The aim is to find the strain along [010] under uniaxial stress at which HfTiO4 (Pmn2_1) attains a minimum direct gap of 3.491 eV (tolerance 0.003 eV). Calculations with PBEsol in VASP are used to answer this. The admissible settings are limited to -3, -1.5, 0, +1.5 and +3 %.

Starting at 0 %, the value obtained is 3.507 eV. The value exceeds the target, and one run alone does not indicate the direction of change. A second run at -3 % yields 3.842 eV. The value moved further from the target, so the other side is tried: at +1.5 %, the value is 3.501 eV. The direction was correct, though the step was too small. At +3 %, further on, the value is 3.493 eV. This lies within the tolerance, and the search ends here.

The runs described above are collected in the table that follows, ordered as they were performed.

```
strain (%),minimum direct gap (eV)
0,3.507
-3,3.842
1.5,3.501
3,3.493
```